**Setting the film height of AlGaTe2 (single layer) by varying the share of Ga replaced by In**

We determine the share of Ga replaced by In at which AlGaTe2 (single layer) has a film height of 5.03 Å. The tolerance is 0.01 Å. Calculations use PET-OMat-S+D3(BJ) as implemented in UPET 0.3.1. Calculations are available only at 0, 33.3, 66.7 and 100 %.

We begin with 100 %, which gives 5.33 Å. At the edge of the available range, the first setting gives a value above the target. The search is thus restricted to one side. Setting 66.7 % is tried next and yields 5.22 Å.

We draw a straight line through the last two results. It reaches the target at about 9 %. At 0 %, the nearest option, we obtain 5.03 Å. The target, 5.03 Å, is thus met within the tolerance. In total the search took three runs.